At which share of Al replaced by Ga does the formation energy of Al4SbAs3 (P-43m) come to −0.3832 eV/atom, within 0.0050 eV/atom? This is determined here by calculations with PBE, carried out in VASP 6.6.1. Runs can be performed at 0, 25, 50, 75 and 100 %, and at no settings in between.

The first run, at 50 %, gives −0.3259 eV/atom. As the result is too high and the direction of change is not yet known, we try 25 % next and obtain −0.3526 eV/atom. The result moved toward the target without reaching it, and we continue to 0 %, which yields −0.3808 eV/atom. The result lies within the tolerance, and the search is complete after three runs.